### Search among point defects in crystals that contain oxygen for a target change in volume per atom

This report covers a search among 13 point defects in crystals that contain oxygen for a change in volume per atom of 2.7 % within 0.4 %. Each candidate is calculated separately with HISS in the unnamed plane-wave code.

The candidates and their distances to the site's neighbours, as obtained in earlier calculations, are listed here.

<table>
<tr><th>candidate</th><th>crystal structure</th><th>defect</th><th>mean distance to neighbours (Å)</th></tr>
<tr><td>MgAl2O4</td><td>Cmcm</td><td>Co-doped, cell of 70 atoms</td><td>1.97</td></tr>
<tr><td>In2O3</td><td>R-3c</td><td>3.57% Li</td><td>2.17</td></tr>
<tr><td>CaTiGeO5</td><td>C2/c</td><td>Cl-doped, cell of 32 atoms</td><td>2.16</td></tr>
<tr><td>KBi2SbO6</td><td>R3</td><td>As-doped, cell of 40 atoms</td><td>1.85</td></tr>
<tr><td>ZnWO4</td><td>P2/c</td><td>Mo-doped, cell of 24 atoms</td><td>1.92</td></tr>
<tr><td>Ba2LaRuO6</td><td>P-1</td><td>Se-doped, cell of 40 atoms</td><td>2.39</td></tr>
<tr><td>TiO2</td><td>P4_2/mnm</td><td>Se-doped, cell of 48 atoms</td><td>2.39</td></tr>
<tr><td>Ta2O5</td><td>Cmmm</td><td>5% Se</td><td>2.58</td></tr>
<tr><td>SrZrO3</td><td>Pnma</td><td>8.33% P</td><td>2.54</td></tr>
<tr><td>NbGaO4</td><td>P2/c</td><td>V-doped, cell of 48 atoms</td><td>1.90</td></tr>
<tr><td>MgGeO3</td><td>R-3</td><td>16.7% S</td><td>2.50</td></tr>
<tr><td>MgSiO3</td><td>Cmcm</td><td>B-doped, cell of 60 atoms</td><td>1.95</td></tr>
<tr><td>SrZrTeO6</td><td>P312</td><td>Ti-doped, cell of 54 atoms</td><td>1.96</td></tr>
</table>

Among point defects in crystals that contain oxygen, a larger distance to the site's neighbours has mostly gone with a larger change in volume per atom in earlier results, and the search uses this to choose the next candidate. The first candidate is Mo-doped ZnWO4. Its change in volume per atom comes out as -0.1 %. Since the result is below target, Co-doped MgAl2O4 is chosen for its larger distance to the site's neighbours of 1.97 Å. It gives 0.5 %. A straight line through the two latest points meets the target near a distance to the site's neighbours of 2.15 Å, so Cl-doped CaTiGeO5 (2.16 Å) is chosen. Result: 3.9 %. Search stopped. Judging by the results and the rule that guided the search, the distance to the site's neighbours of the wanted crystal should lie between 1.97 Å and 2.16 Å. None of the candidates left untried has a distance to the site's neighbours in that range. The closest result came from Cl-doped CaTiGeO5, at 3.9 %. In total, three runs were made.